In this part we want to find the biaxial strain in the (0001) plane at which the strain normal to the plane of MgSnO3 (R3m) reaches −1.173 %, within 0.200 %. To answer this we ran calculations with optB88-vdW in CP2K. Our choice was restricted to the settings we could actually run, which were -2, -1, +1 and +2 %.

The run at −2 % comes out at 1.908 %. Our current value is too high. From physics we expect that a crystal that is stretched in a plane usually gets thinner across it. Following that, we chose +1 %, and it gave −1.208 %. We stopped here, since this result is within the tolerance. In total the search took two runs.